This section describes a search among 10 crystals of three elements for an elastic constant C11 of 107.8 GPa, with a tolerance of 10.0 GPa. Calculations are performed with MACE-MPA-0 in MACE, one candidate at a time. Below, each candidate is listed with its volume per atom from earlier calculations.

```
candidate  structure  volume per atom (Å³)
Ta2Al3Co        R-3m                 14.81
Al4Sb3As       P-43m                 28.10
Au8SO3         P-42m                 19.48
Co3Ru2W         P3m1                 12.95
AlAuS2         P-3m1                 17.55
CdPb2Se3       P-3m1                 27.77
TiMoN2          R-3m                  9.91
GeSn2C           R3m                 22.23
Ti2Co3Si4      P-3m1                 14.04
TiWC            P3m1                 12.38
```

Candidates are selected using a trend found in earlier results for crystals of three elements: those with a larger volume per atom mostly have a lower elastic constant C11. The search starts with CdPb2Se3, which gives 69.1 GPa. This result is below the target, so a crystal with a smaller volume per atom is taken next: GeSn2C, whose volume per atom is 22.23 Å³. It gives 105.8 GPa. The target is thereby met within the tolerance, and this crystal is taken as the one looked for.